Here I look among 9 crystals that contain zirconium for one with a band gap of 3.303 eV within 0.200 eV, calculating each candidate in turn with SG4 in VASP 6.6.1.

I start from the volumes per atom found in earlier calculations, listed here for each candidate.

```
candidate          structure  volume per atom (Å³)
BaZrO3      cubic perovskite                  14.6
ZrZnCu2Se4             I-42m                  22.5
Zr3N                    R-3c                  17.7
ZrHf3Si3Ge                Pm                  17.0
ThZrTiO6                  Cm                  13.6
ThZr2O6                 C2/m                  14.5
Zr2Hf2SeS7                Cm                  22.6
ZrZnAg2Se4             I-42m                  25.5
ZrSiO4              I4_1/amd                  10.9
```

In earlier results for crystals that contain zirconium, the band gap is mostly smaller when the volume per atom is larger. This tells me which candidate to try. I begin with ZrSiO4 and get a band gap of 4.720 eV. The result is above the target. Next I try ThZr2O6, whose volume per atom is larger (14.5 Å³), and obtain 4.406 eV. Too high. I move to a larger volume per atom and choose ZrHf3Si3Ge (17.0 Å³), which gives 0.000 eV. The straight line through the last two results crosses the target at a volume per atom of about 15.1 Å³. I therefore calculate BaZrO3 (14.6 Å³), which gives 3.179 eV. Answer: BaZrO3. Its value of 3.179 eV meets the target after four runs.